The aim is to find the pressure that gives BaSrTiSnO6 (Pmmm) a lattice parameter a of 4.026 Å, within 0.003 Å. This is worked out with a series of calculations using rigid-ion Morse in LAMMPS 22 Jul 2025. The possible settings are 0, 2.5, 5 and 7.5 GPa. Runs at other values are not an option.

The search opens at 0 GPa, with a result of 4.048 Å.

Physics gives a clear hint here, since pressure usually shortens the lattice parameters. As the value so far is too high, the next step is 2.5 GPa, which yields 4.027 Å.

With this result inside the tolerance, the search is complete after two runs.